### Finding a crystal with a given Young's modulus among crystals of space group P-4m2

We look for a crystal with a Young's modulus of 116.24 GPa, allowing 5.00 GPa. There are 10 candidates, all crystals of space group P-4m2. The calculations use SevenNet-l3i5 in SevenNet, one candidate at a time.

Earlier calculations provide the mean nearest-neighbour distance. The table shows it for each candidate.

```
candidate   mean nearest-neighbour distance (Å)
GaAlAs2                                    2.49
GaInAs2                                    2.56
Rb3K3Au2O2                                 2.94
NbMnCo3Cu3                                 2.54
AlBP2                                      2.05
Co3Ni3Ru2                                  2.52
Li2VSe2                                    2.55
GaInBi2                                    2.83
GaInSb2                                    2.75
In6SbAs2P3                                 2.64
```

Among crystals of space group P-4m2, earlier results link mean nearest-neighbour distance and Young's modulus. A larger mean nearest-neighbour distance mostly means a lower Young's modulus. We pick candidates on that basis.

Start with Li2VSe2. The result is 33.68 GPa. This is too low, so we need a smaller mean nearest-neighbour distance. GaAlAs2 has 2.49 Å. Its result is 76.53 GPa. The result is below the target. We pick a crystal with a smaller mean nearest-neighbour distance. This is AlBP2, at 2.05 Å. It gives 153.99 GPa. Answer: none. After three runs, the wanted mean nearest-neighbour distance should fall between 2.05 Å and 2.49 Å. None of the remaining candidates has a mean nearest-neighbour distance in that interval. The nearest result was AlBP2's, at 153.99 GPa.